At which pressure does the volume per atom of Ta (bcc) reach 17.22 Å³, within 0.08 Å³? Calculations with PET-OMAD-S in UPET 0.3.1 can answer this. Runs were possible at a fixed set of settings only. These were 0, 5, 10 and 20 GPa.

We start at 0 GPa. The result is 17.66 Å³. It is known that pressure lowers the volume per atom. With the value too high, the search turns to 10 GPa. The result there is 16.78 Å³. A straight line through the last two runs hits the target at about 5.0 GPa. The nearest available setting is 5 GPa. It gives 17.19 Å³. That is within the tolerance, and the search ends.